## Screening crystals of four elements by minimum direct gap

Among 14 crystals of four elements, we look for one with a minimum direct gap of 2.304 eV, within 0.200 eV. The minimum direct gap is calculated for one candidate at a time with HSE06 in VASP. These calculations start from structures that had already been relaxed, using r2SCAN rather than the method applied here. The mean atomic mass needs no new calculation, since it is known for every candidate. Here it is.

| candidate | structure | mean atomic mass (u) |
|---|---|---|
| CaCu2GeTe4 | I-4 | 94 |
| V2AlGaO8 | P-1 | 27 |
| Rb6SbPTe8 | Amm2 | 105 |
| ScTaSn2O6 | P4/mmm | 56 |
| BaHfN2O8 | P-3m1 | 39 |
| ZrHfTi2O8 | Cmm2 | 41 |
| ZnCu2GeSe4 | I-42m | 73 |
| Ca3HfSnO7 | I4mm | 44 |
| YSc2InN4 | C2/m | 44 |
| BeAg2SnSe4 | I-4 | 82 |
| AlGa2InAs4 | P-4m2 | 73 |
| CdCu2GeTe4 | I-42m | 103 |
| BaSc2TiO6 | R32 | 37 |
| BaSc2B2O7 | R32 | 30 |

Previous results for crystals of four elements point to a pattern. Those with a higher mean atomic mass tend to have a smaller minimum direct gap, and this pattern steers the search.

1. Starting with ZrHfTi2O8, we find a minimum direct gap of 4.020 eV.
2. This is too high, so the next candidate should have a higher mean atomic mass: AlGa2InAs4, with 73 u. It gives 1.266 eV.
3. Joining the last two results with a straight line points to a mean atomic mass near 61 u. The closest remaining candidate is ScTaSn2O6, at 56 u, which yields 2.502 eV.

This is close enough to the target of 2.304 eV, so this crystal is the one the search was looking for, found after three runs.